Using the biaxial strain in the (001) plane to bring the density of states near the Fermi level of TiCo3Rh3Mo (P4mm) to a chosen value

The question was at which biaxial strain in the (001) plane the density of states near the Fermi level of TiCo3Rh3Mo (P4mm) would reach 0.894 states/eV per atom, within 0.005 states/eV per atom, and we answered it with LDA calculations in VASP. We did not relax the structures in these runs. That had been done beforehand with PBEsol. Only the settings -0.8, 0, +0.8 and +1.6 % are admissible for the calculations.

At 0 %, the starting point, the calculation gave 0.823 states/eV per atom. Since the result was too low and one run said nothing about the direction, the next run went at +1.6 %. It came out at 0.892 states/eV per atom. That fell inside the tolerance, and we were done after two runs.